**Screening crystals that contain lead for a target effective electron mass**

Among 10 crystals that contain lead, one with an effective electron mass of 0.620 mₑ to within 0.020 mₑ is sought. Candidates are calculated one after another, using LDA in SIESTA 5.4.2. Structural relaxation preceded the calculations and was carried out with PBEsol. The candidates and their minimum direct gap, known from earlier calculations, are as follows.

```
candidate,minimum direct gap (eV)
PbCO3 (Pnma),3.2
Si2PbC3 (P6_3mc),1.5
SrHfTiPbO6 (Pmmm),2.4
Cs2Pb2Br3Cl3 (Pmmm),1.4
Zn2Pb3Se2S3 (R3m),1.0
HfSnPb2O6 (P4/m),2.3
TaPb2AsO6 (Amm2),1.5
ZrTiPb2O6 (I4mm),2.5
ScTaPb2O6 (Pmm2),2.5
YInPb2Se5 (Cmc2_1),1.3
```

Earlier results for crystals that contain lead show that those with a larger minimum direct gap mostly have a larger effective electron mass. This guides the choice of candidates.

Starting with Cs2Pb2Br3Cl3, the calculated effective electron mass is 0.188 mₑ. The result is too low. The next candidate therefore has a larger minimum direct gap: PbCO3, at 3.2 eV, which gives 0.632 mₑ. This lies within the tolerance, which identifies this crystal as the one sought.